## Search over thickness of a hydrogen-capped film with (110) faces for a target band gap of SiC (zinc blende)

The question addressed is at which thickness of a hydrogen-capped film with (110) faces the band gap of SiC (zinc blende) reaches 3.6 eV, within 0.1 eV. This is answered by PBE0@PBE calculations in GPAW. The crystal structures had been relaxed with PBEsol before these calculations were made. The runs are limited to 6.2, 9.2, 12.3 and 15.4 Å, and no other settings can be calculated.

A first run was made at 6.2 Å, giving 4.1 eV.

The first run was made at an end of the available range, and the value obtained was too high. Only settings on one side therefore remain, and 9.2 Å is used next. A value of 3.6 eV is obtained.

As the target is reached within the tolerance, the search is stopped. Two runs were made in all.